**Searching crystals that contain silicon for a chosen band gap**

The task is to find which of 15 crystals that contain silicon comes to a band gap of 5.39 eV, allowing 0.20 eV. The candidates are calculated with revPBE in ABINIT, one at a time. The crystal structures used here had been relaxed beforehand with a different method, PBEsol.

The mean atomic mass of each candidate is already known and is listed in the table below.

```
candidate           mean atomic mass (u)
ZrSiGeSnO8 (Pm)                     36.6
GeSiC2 (P31m)                       31.2
SiGeSn2O8 (Pm)                      38.8
SiO2 (rutile)                       20.0
Si3N4 (Fd-3m)                       20.0
TiSiC2 (P6_3mc)                     25.0
SiC (NiAs type)                     20.0
Hf3Nb2SiN6 (P-3m1)                  69.5
SiC (P-6m2)                         20.0
PdSi (I-4m2)                        67.3
ZrSiO4 (Cmmm)                       30.6
TaSiC2 (P6_3mc)                     58.3
K2SiO3 (Cmc2_1)                     25.7
Al2SiO5 (P-1)                       20.3
PdSi (Pnma)                         67.3
```

Among crystals that contain silicon, the band gap has mostly been found to decrease as the mean atomic mass becomes higher in earlier results, so this helped decide which candidate to try next. Starting with SiGeSn2O8, the band gap comes out as 1.62 eV. The value is too low. The next choice is therefore SiO2, which has a lower mean atomic mass of 20.0 u, and its result is 5.44 eV. After two runs, SiO2 is found to meet the target, with 5.44 eV.